### Selecting from crystals that contain calcium by formation energy

PBEsol calculations in VASP, one candidate at a time, are used to find which of 8 crystals that contain calcium reaches a formation energy of -3.11 eV/atom within 0.07 eV/atom. Each candidate's volume per atom, taken from earlier calculations, is listed in the table.

```
candidate      structure  volume per atom (Å³)
CaScSi            P4/nmm                  24.1
Ca4SbPO             Cmcm                  23.2
CaLi4Ta4PbO14       Cmmm                  11.8
Ca6AsP2I3           C2/m                  29.0
Ca6SiSnO2         P4/mmm                  21.0
CaPt6PbO8           Pm-3                  12.3
CaFePF            P4/nmm                  14.2
Ca2TiTaO6           I4/m                  11.7
```

Earlier results show that crystals that contain calcium with a larger volume per atom mostly have a higher formation energy. The selection follows this trend.

CaScSi is tried first, with a formation energy of -0.53 eV/atom.

This is too high, so a crystal with a smaller volume per atom follows: Ca2TiTaO6 (11.7 Å³), giving -3.14 eV/atom.

This is the crystal sought, found after two runs.